Exercise: screening crystals that contain gallium by mean nearest-neighbour distance

Which of 13 crystals that contain gallium has a mean nearest-neighbour distance of 2.4756 Å, within 0.0300 Å? The mean nearest-neighbour distance is calculated with r2SCAN+D4 in the unnamed code, one candidate at a time.

We already know the mean atomic mass of all candidates:

\begin{tabular}{lr}
\hline
candidate & mean atomic mass (u) \\
\hline
Li2Ga2Se3S (P3m1) & 52.8 \\
GaAlAs2 (P3m1) & 61.6 \\
GaCuO2 (R-3m) & 41.3 \\
Al4GaAsP4 (R3m) & 37.6 \\
Ga2Te5 (I4/m) & 111.1 \\
GaBAs2 (R3m) & 57.6 \\
Ga5InN6 (P3m1) & 45.6 \\
AlGa2Tl3TeSe5 (Cm) & 108.5 \\
Ga2SbAs (P-4m2) & 84.0 \\
AlGa2InO6 (Cm) & 37.7 \\
Ga2PN (Pmn2\_1) & 46.1 \\
AlGaO3 (R-3) & 28.9 \\
Be2GaCuS4 (I-42m) & 34.9 \\
\hline
\end{tabular}

For crystals that contain gallium, earlier results suggest that the mean nearest-neighbour distance tends to be larger when the mean atomic mass is higher. We let this guide the search.

1. For the first candidate, Ga5InN6, we obtain a mean nearest-neighbour distance of 1.9507 Å.
2. We are below the target, so we move to Ga2SbAs, with a higher mean atomic mass of 84.0 u. Its result is 2.5175 Å.
3. We are above the target, so we move to GaAlAs2 (P3m1), with a lower mean atomic mass of 61.6 u. Its result is 2.4448 Å.

At this point the search stops without a match. From the results so far and the rule that guided the search, the crystal we want should have a mean atomic mass between 61.6 u and 84.0 u, yet none of the untried candidates falls in that range. The closest result came from GaAlAs2 (P3m1), with 2.4448 Å.